In this part we want to find the biaxial strain in the (0001) plane at which the volume per atom of ZnHgSe2 (P3m1) reaches 26.86 Å³, within 0.07 Å³. To answer this we ran calculations with PBE in GPAW. The calculations could be done at -1, 0, +1 and +2 % only.

At +2 %, the result is 27.70 Å³. Our current value is too high. From physics we expect that stretching a crystal usually gives it more volume. Following that, we chose +1 %, and it gave 27.35 Å³. A straight line through the last two runs reaches the target at about -0.4 %. The nearest setting we can use is 0 %, and it gives 27.00 Å³. We moved in the right direction, just not far enough. Going on to -1 % gives 26.65 Å³. So the search ends without a match. The results for the neighbouring settings -1 % and 0 % bracket 26.86 Å³, but both are outside the tolerance. We report 0 %, which is closest with 27.00 Å³. A straight-line estimate between the two gives about -0.4 %.